One candidate at a time, r2SCAN calculations in the unnamed plane-wave code give the elastic constant C13 of 10 crystals of space group P-62m, until one reaches 166 GPa within 7 GPa. The table below collects the formation energy of all candidates, as obtained in earlier calculations.

| candidate | formation energy (eV/atom) |
|---|---|
| TaC | -0.2307 |
| TaMo2N3 | -0.7171 |
| Fe6Ge2B | -0.1043 |
| ThNa2F6 | -3.8355 |
| ThK2F6 | -3.8950 |
| ThRb2F6 | -3.8801 |
| Mg3ZnIn2 | -0.0406 |
| ThCs2F6 | -3.8700 |
| TaN | -1.3547 |
| Zr12MnNiTe4 | -0.5955 |

Earlier results for crystals of space group P-62m show that those with a higher formation energy mostly have a higher elastic constant C13. The search uses this to choose the next candidate.

The first run, for ThK2F6, yields an elastic constant C13 of 25 GPa.

To raise the result, the search moves to a higher formation energy, choosing TaMo2N3 (-0.7171 eV/atom). Its result is 208 GPa.

A straight line through the last two results puts the target at a formation energy of about -1.4465 eV/atom. Of the remaining candidates, TaN comes nearest, at -1.3547 eV/atom, and gives 171 GPa.

This crystal meets the target of 166 GPa, found after three runs.